This experiment determines, with PET-OMat-S in UPET 0.3.1, the thickness of a film with (100) faces at which Hf2Mo2CN (Cmmm) has a mean nearest-neighbour distance within 0.0008 Å of 2.1283 Å. No setting other than 3.5, 7, 10.4 and 13.9 Å can be used in the runs.

The first run is made at 7 Å and gives 2.1244 Å. The value falls short of the target, and one run does not show which way to go, so 10.4 Å is tried next. It gives 2.1286 Å. The result agrees with the target of 2.1283 Å to within the tolerance, so the search is complete after two runs.